Finding the share of Te replaced by Se at which Ge2BiSbTe5 (Cm) reaches a target mean nearest-neighbour distance

For Ge2BiSbTe5 (Cm), we look for the share of Te replaced by Se that brings the mean nearest-neighbour distance to 2.6733 Å, within 0.0020 Å. The runs are done with PBEsol in VASP. Runs can only be done at 0, 20, 60, 80 and 100 %. Nothing in between is available.

A first run at 0 % gives a value of 2.8650 Å. With the first run at an extreme setting giving too high a value, there was only one way to go, and 60 % was run next, giving 2.7109 Å. The linear estimate from the last two runs puts the target near 75 %. We run at 80 %, the closest setting, and obtain 2.6734 Å. The target of 2.6733 Å is met within the tolerance, and the search finishes after three runs.